Ga2In3AsP4 (R3m): finding the right pressure for a target band gap

Here's the question. At what pressure does the band gap of Ga2In3AsP4 (R3m) reach 0.66 eV, within 0.02 eV? We answer it with PBEsol calculations in VASP 6.6.1. We can't pick any setting we like. We can run at 0, 2, 4 and 8 GPa, and only there.

The first run is at 0 GPa, and it gives 0.44 eV.

Too low at the extreme setting. So we can drop that end and look only the other way. 4 GPa is next. The result is 0.67 eV.

Close enough to 0.66 eV. We can stop.

If we interpolate between the runs, we'd hit exactly 0.66 eV at about 3.83 GPa.